Searching crystals of space group R3m for a target band gap

In this exercise, the band gap of 11 crystals of space group R3m is calculated one candidate at a time, using HSE03 in VASP, until one comes within 0.050 eV of 0.915 eV. The crystal structures had been relaxed with PBE+D3(BJ) before these calculations were carried out.

We already know the mean atomic mass of all the candidates. The values are listed below.

\begin{tabular}{lr}
\hline
candidate & mean atomic mass (u) \\
\hline
Bi2Sb2Se3S3 & 99.46 \\
Bi2Sb2Te3S3 & 114.05 \\
MoAsF & 63.29 \\
Al2SeS & 41.25 \\
ZnPbSe2 & 107.63 \\
InSe & 96.90 \\
In2TeSe & 109.05 \\
Al2TeSe & 65.13 \\
BiSbTeSe2 & 123.26 \\
Ga2TeSe & 86.50 \\
Hf2BrN2Cl & 83.39 \\
\hline
\end{tabular}

For crystals of space group R3m, previous calculations suggest that as the mean atomic mass rises, the band gap tends to fall. We choose the next candidate on that basis.

The search begins with BiSbTeSe2, for which the result is 0.592 eV.

The result is below the target, so we move to a crystal with a lower mean atomic mass. We choose In2TeSe (109.05 u), which gives 0.480 eV.

The result for In2TeSe moved away from the target, against the rule of thumb, so the mean atomic mass is not all that matters. The search continues. To bring the value up, we pick a crystal with a lower mean atomic mass: InSe, at 96.90 u. This gives 0.891 eV.

That matches the target of 0.915 eV within the tolerance, and the search is complete after three runs.